Calculations with PBE+D3(BJ) in the unnamed code are run on 10 crystals of two elements, one after the other, until one has a bulk modulus of 255 GPa within 10 GPa. The volume per atom of each candidate is known from earlier calculations:

| candidate | structure | volume per atom (Å³) |
|---|---|---|
| ZrN | rock salt | 11.85 |
| Al2Cu | I4/mcm | 14.26 |
| AlCl3 | C2/m | 22.47 |
| TiAl3 | I4/mmm | 15.29 |
| HfO2 | fluorite | 10.88 |
| NiSi2 | fluorite | 12.99 |
| SiO2 | P4_12_12 | 13.92 |
| CoSi2 | fluorite | 12.44 |
| TaC | rock salt | 10.97 |
| Na2S | antifluorite | 22.25 |

Earlier data on crystals of two elements show a trend. A larger volume per atom mostly comes with a lower bulk modulus.

The first candidate is AlCl3. Its bulk modulus comes out at 16 GPa. To bring the value up, a crystal with a smaller volume per atom is chosen. This is NiSi2 (12.99 Å³), which gives 159 GPa. The result falls short of the target. We move to HfO2, with a smaller volume per atom of 10.88 Å³, and get 254 GPa. This is the crystal sought. The search ends after three runs.